# Selecting among crystals that contain copper by density

The question to be answered is which of 10 crystals that contain copper has a density of 5.6 g/cm³, within 0.2 g/cm³. The density is calculated for one candidate at a time with WC in SIESTA. The mean atomic mass of each candidate is already known and is listed below.

\begin{tabular}{lr}
\hline
candidate & mean atomic mass (u) \\
\hline
LaCuO2 (P6\_3/mmc) & 58.6 \\
NiCu3As2 (P-4m2) & 66.5 \\
NiCuSn2 (Pnnm) & 89.9 \\
LiCuO2 (C2/m) & 25.6 \\
AlCu3 (I4/mmm) & 54.4 \\
AlInCu2O4 (P-3m1) & 41.6 \\
KCuH3 (I4/mcm) & 21.1 \\
TiCu3 (Fm-3m) & 59.6 \\
GaCu6Sn (P-3m1) & 71.2 \\
CuAgI2 (P-4m2) & 106.3 \\
\hline
\end{tabular}

Among crystals that contain copper, a higher mean atomic mass has mostly been found to go with a higher density. The choice of candidates is guided accordingly. The search is begun with CuAgI2, for which 5.9 g/cm³ is obtained. Since the result exceeds the target, the next candidate should have a lower mean atomic mass. NiCuSn2 is chosen (89.9 u), and 8.5 g/cm³ is obtained. The rule of thumb is not followed by NiCuSn2, whose result lies further from the target. Factors other than the mean atomic mass must therefore play a part, and the search is continued. As the result is too high, AlCu3 is taken next, its mean atomic mass of 54.4 u being lower. The calculation gives 7.6 g/cm³. A value above the target calls for a crystal with a lower mean atomic mass. The choice falls on LiCuO2 (25.6 u), which yields 4.6 g/cm³. Drawing a straight line through the two most recent results places the target near a mean atomic mass of 35.2 u. The candidate closest to this is AlInCu2O4 (41.6 u), which yields 5.8 g/cm³. The search is concluded here, as this crystal gives the required value.